This search goes through 12 crystals that contain aluminium one at a time, calculating the formation energy with PET-OMat-S in UPET, until one reaches −0.92 eV/atom within 0.04 eV/atom. The mean nearest-neighbour distance of each candidate is already known from earlier calculations:

```
candidate     structure  mean nearest-neighbour distance (Å)
AlGa                 Pm                                2.866
AlGaIn2As2P2         P1                                2.457
Sc2Al2GaInN6       P4mm                                2.069
ZnAl3FeNi3         P4mm                                2.479
AlMoN2            P-3m1                                2.067
Ti2Al5Ni             P2                                2.711
AlGa4P5            Imm2                                2.382
Al2Ga5InAs8          Pm                                2.495
Al2B2AsP3          Amm2                                2.141
Al3In2Bi5           R3m                                2.825
Mg2AlCuSe4        I-42m                                2.470
TiAl            WC type                                2.851
```

The choice is guided by earlier results for crystals that contain aluminium: in these, a larger mean nearest-neighbour distance usually comes with a higher formation energy.

We began with ZnAl3FeNi3, which gives −0.49 eV/atom. Too high. A smaller mean nearest-neighbour distance should help, so Sc2Al2GaInN6 (2.069 Å) comes next, giving −0.91 eV/atom. This crystal matches the target of −0.92 eV/atom, and the search stops.